Degree of spin polarisation near the Fermi level among crystals that contain ruthenium

The question here is which of 12 crystals that contain ruthenium reaches a degree of spin polarisation near the Fermi level of 23.75 %, give or take 4.00 %. We calculated the degree of spin polarisation near the Fermi level one candidate at a time, using LAK in VASP 6.6.1. For the crystal structures we relied on a previous relaxation done with PBE.

Here is the mean atomic mass of each candidate, which is known before the search starts.

```
candidate  structure  mean atomic mass (u)
BaSrRu2O6       Imm2                    52
Co7Ru           Cmm2                    64
BaSrRu2O6     P4/mmm                    52
FeNi4Ru3        R-3m                    74
Sr2HfRuO6       C2/m                    55
Sr2RuO4       I4/mmm                    49
GaRu3       P6_3/mmc                    93
CoCuRu          I4mm                    75
HfRuSn2O6       C2/m                    61
Mn6PtRuN2     P4/mmm                    65
CoRu2      CdI2 type                    87
Al2RuBiO6         R3                    46
```

Earlier results for crystals that contain ruthenium show that those with a higher mean atomic mass mostly have a lower degree of spin polarisation near the Fermi level. We used this to guide which candidate to try. We started with CoRu2, which gives 10.51 %. That falls short of the target. Moving to a lower mean atomic mass, we tried CoCuRu at 75 u, which gives 2.72 %. With CoCuRu the value moved the wrong way, even though the rule of thumb said otherwise. The mean atomic mass alone does not settle it, so we went on. To raise the result, we selected a crystal with a lower mean atomic mass: Mn6PtRuN2, at 65 u. Its calculation yields 23.47 %. Since this is within the tolerance of the target, we can stop here.